For KTaO3 (cubic perovskite), a minimum direct gap of 4.156 eV is wanted, within 0.009 eV. The biaxial strain in the (001) plane that gives it is found from G0W0@PBE calculations in ABINIT. For the structures, an earlier relaxation with r2SCAN was used. Available settings: -2, -1, 0, +1 and +2 %. No other settings can be run.

First, 0 % is tried. It gives 4.105 eV. Too low a value is obtained. One run does not show the direction. A second run is therefore made at +1 %, with 4.023 eV. From a linear estimate, the target is expected near −0.6 %. So −1 % is used, as the closest setting. The result is 4.139 eV. The last step went the right way, but not far enough. So −2 % is tried, further on. It gives 4.162 eV. This is within the tolerance, and the search ends.